Task: find the share of Cs replaced by K at which the lattice parameter c of Cs2PtC2 (P-3m1) reaches 5.2451 Å, within 0.0006 Å. Calculations with PBE in the unnamed plane-wave code answer this. Only the following settings are available for runs: 0, 25, 50, 75 and 100 %.

Starting at 0 % gives 5.2561 Å. The first run already used a setting at the end of the range, and its value came out too high. That leaves only the settings on one side of it, so the next run uses 25 %. It gives 5.2515 Å.

From a straight line through the last two points, the target lies near 60 %. At 50 %, the nearest setting, the result is 5.2454 Å. The target is met within the tolerance, which ends the search.

All runs are collected in the following table in the order of execution.

```
share replaced (%)   c (Å)
0                   5.2561
25                  5.2515
50                  5.2454
```